## Finding a crystal with a given minimum direct gap among crystals that contain carbon

Question: which of 13 crystals that contain carbon has a minimum direct gap of 1.06 eV, within 0.20 eV? The minimum direct gap is calculated for one candidate at a time with SCAN in VASP. The crystal structures were relaxed beforehand with r2SCAN.

Each candidate's mean atomic mass is already available:

| candidate | structure | mean atomic mass (u) |
|---|---|---|
| ZrSi2C3 | I-4m2 | 31 |
| Ca4CCl4 | I4/mmm | 35 |
| CO2 | P4_12_12 | 15 |
| Al2CO | P-6m2 | 20 |
| CdCO3 | R-3c | 34 |
| SnH5CI3N2 | Amm2 | 45 |
| GeSiC2 | P-4m2 | 31 |
| Si6SnC7 | R3m | 27 |
| Na2PtC2 | P-3m1 | 53 |
| CaCO3 | R-3c | 20 |
| CaCO3 | P321 | 20 |
| Si3Ge3SnC | Cm | 54 |
| CaCd2C3N6 | C2/m | 32 |

Earlier results for crystals that contain carbon show that a higher mean atomic mass mostly goes with a smaller minimum direct gap. This guides the choice of the next candidate.

For Si6SnC7, calculated first, the result is 2.71 eV. The result is too high. The next candidate is Ca4CCl4, with a higher mean atomic mass of 35 u. It gives 1.11 eV. This crystal is the one sought. Search complete.